From 11 crystals of space group I4mm that contain ruthenium, a crystal is to be identified whose net spin moment per atom is 0.239 μB, within 0.050 μB. The net spin moment per atom is obtained one candidate at a time from PBEsol calculations in VASP.

The volume per atom of each candidate is known from earlier calculations and is listed below.

| candidate | volume per atom (Å³) |
|---|---|
| HfRuPb2O6 | 13.0 |
| CoAgRu | 13.4 |
| HfVRuN3 | 10.1 |
| Al8CoPtRh4Ru2 | 13.1 |
| Al6Co2Pt2RhRu | 12.9 |
| TiAlRu | 14.4 |
| AlCoRu | 12.4 |
| HfCrRuN3 | 9.9 |
| Fe2Co2NiRu | 11.1 |
| Fe2NiRu2 | 11.9 |
| Fe4CoNi5Ru2 | 11.2 |

The choice is guided by earlier results for crystals of space group I4mm that contain ruthenium: where the volume per atom is larger, the net spin moment per atom mostly takes a smaller value.

Starting with Fe4CoNi5Ru2, the calculated net spin moment per atom is 1.218 μB.

As the value exceeds the target, the next candidate should have a larger volume per atom. This is TiAlRu, at 14.4 Å³, which gives 0.213 μB.

With 0.213 μB, TiAlRu meets the target of 0.239 μB. In total, two runs were needed.